I want to find, among 12 crystals of four elements, one with a maximum zone-centre phonon frequency without LO shift of 346.6 cm⁻¹ within 30.0 cm⁻¹. Each candidate is calculated separately with PBE in VASP. From earlier calculations, the candidates have the following mean nearest-neighbour distances.

| candidate | structure | mean nearest-neighbour distance (Å) |
|---|---|---|
| ScCuTeO | Pmm2 | 2.2071 |
| SrBIF4 | F-43m | 1.9705 |
| TiTaCuRu | P4mm | 2.6608 |
| ScAlCu2O4 | C2/m | 1.8986 |
| BaSrMg4As4 | P-3m1 | 2.8283 |
| AlInCu2O4 | C2/m | 1.9120 |
| CsLiPb2Cl6 | P4/mmm | 3.0569 |
| SrLi2Ta2O7 | I4/mmm | 2.0513 |
| BaGaGeH | P3m1 | 2.1718 |
| LaLuAl2O6 | I-42m | 2.0020 |
| HfTl2As2S6 | P-3 | 2.4857 |
| Sc2AlCu3O6 | C2/m | 1.9087 |

I choose using a trend from earlier results for crystals of four elements: where the mean nearest-neighbour distance is larger, the maximum zone-centre phonon frequency without LO shift is mostly lower.

I begin with LaLuAl2O6 and get a maximum zone-centre phonon frequency without LO shift of 742.0 cm⁻¹. Too high. I move to a larger mean nearest-neighbour distance and choose TiTaCuRu (2.6608 Å), which gives 263.7 cm⁻¹. The straight line through the last two results crosses the target at a mean nearest-neighbour distance of about 2.5466 Å. I therefore calculate HfTl2As2S6 (2.4857 Å), which gives 360.6 cm⁻¹. This crystal meets the requirement, and the search ends.